### Matching a target effective electron mass within a set of crystals of four elements

This page tracks a search through 12 crystals of four elements for an effective electron mass of 0.27 mₑ within 0.02 mₑ, with each candidate calculated separately in Quantum ESPRESSO at the PBEsol level.

Earlier calculations already give the band gap of each candidate, as listed in the table below.

| candidate | band gap (eV) |
|---|---|
| MgZnC2N4 (I2_12_12_1) | 3.7 |
| LiIn2AgS4 (I-4) | 1.2 |
| Cs2TiAg2S4 (P4_2/mcm) | 1.4 |
| YAl2GaN4 (P2/m) | 0.7 |
| Mg2HfTiO6 (Fm-3m) | 1.2 |
| Sr3HfTiO7 (I4mm) | 1.9 |
| TaPbSbO6 (F-43m) | 2.8 |
| Mg4TeSe2S (I-42m) | 2.4 |
| CsZnAs3O6 (R3) | 2.9 |
| Cd5PbSe3S3 (Cm) | 0.7 |
| Ba2TiSnO6 (P4mm) | 2.5 |
| Cs6ZnSnS6 (Cm) | 1.9 |

The choice is guided by a pattern seen in earlier results for crystals of four elements: a larger band gap mostly comes with a larger effective electron mass.

Starting with Ba2TiSnO6, the effective electron mass is 0.51 mₑ.

That is too high, so a crystal with a smaller band gap is next: Cs2TiAg2S4, whose band gap is 1.4 eV. It gives 0.81 mₑ.

The result for Cs2TiAg2S4 moved away from the target, against the rule of thumb, so the band gap is clearly not all that counts. The search continues. Because the result is too high, we choose YAl2GaN4 next, whose band gap of 0.7 eV is smaller. Its value is 0.27 mₑ.

That matches the target of 0.27 mₑ closely enough, and this crystal is the one the search was after.